Which of 12 crystals of three elements has a mean nearest-neighbour distance of 2.1649 Å, within 0.0200 Å? Candidates are calculated one by one with PBE in VASP 6.6.1.

Known mean atomic mass for each candidate:

```
candidate	mean atomic mass (u)
ZrHfN2 (Cm)	74.43
Ru4SiSn3 (R3)	98.56
TiCo6Mo (P4/mmm)	62.18
RbTaO3 (Amm2)	62.88
LaNbO4 (Cmmm)	49.30
MnFePt2 (P4/mmm)	125.24
PtRhPb4 (I422)	187.80
In2TeS (P2/m)	97.32
Ta4VC5 (I4/mmm)	83.48
CdBi2O6 (Pmn2_1)	69.60
ScNiBi (half-Heusler)	104.21
Gd3InN (Pm-3m)	120.12
```

For crystals of three elements, a higher mean atomic mass has mostly gone with a larger mean nearest-neighbour distance in earlier results. That trend steers the selection.

Starting point MnFePt2, result 2.6945 Å. Result too high. Next candidate RbTaO3, mean atomic mass 62.88 u, lower than before. Result 2.1259 Å. Line through the last two results: mean atomic mass ≈ 67.16 u. Nearest candidate left is CdBi2O6 at 69.60 u. It gives 2.1507 Å. This crystal meets the target within tolerance. The search stops here.